To identify which of 12 crystals that contain yttrium reaches an effective electron mass of 0.23 mₑ, within 0.04 mₑ, the candidates are calculated in turn with PBE in SIESTA 5.4.2. Relaxation of the structures had been carried out beforehand with PBEsol. For each candidate, the minimum direct gap from earlier calculations is shown in the table.

```json
[
  {"candidate": "YSb5O12", "structure": "R-3m", "minimum direct gap (eV)": 3.2},
  {"candidate": "YIn3O6", "structure": "R3", "minimum direct gap (eV)": 2.1},
  {"candidate": "Y2ZrHfO7", "structure": "Cm", "minimum direct gap (eV)": 4.7},
  {"candidate": "LuYAl2O6", "structure": "R32", "minimum direct gap (eV)": 5.4},
  {"candidate": "YAl4BN6", "structure": "P3m1", "minimum direct gap (eV)": 2.1},
  {"candidate": "YSc2GaN4", "structure": "Imm2", "minimum direct gap (eV)": 0.3},
  {"candidate": "LaYAl2O6", "structure": "I-42m", "minimum direct gap (eV)": 3.7},
  {"candidate": "Y3Sc3InN7", "structure": "R3m", "minimum direct gap (eV)": 0.9},
  {"candidate": "Y2GaBN4", "structure": "Pm", "minimum direct gap (eV)": 1.9},
  {"candidate": "LuYO3", "structure": "R3c", "minimum direct gap (eV)": 4.4},
  {"candidate": "Lu2YAlO6", "structure": "I4/m", "minimum direct gap (eV)": 3.1},
  {"candidate": "Y2GaInN4", "structure": "R3m", "minimum direct gap (eV)": 1.2}
]
```

For crystals that contain yttrium, a larger minimum direct gap has mostly been found together with a larger effective electron mass. The next candidate is chosen on this basis.

For YAl4BN6, taken first, the effective electron mass is found to be 1.52 mₑ. Since the target has been exceeded, YSc2GaN4 is chosen for its smaller minimum direct gap of 0.3 eV, and it gives 0.24 mₑ. This crystal is therefore the one sought, and the search is ended.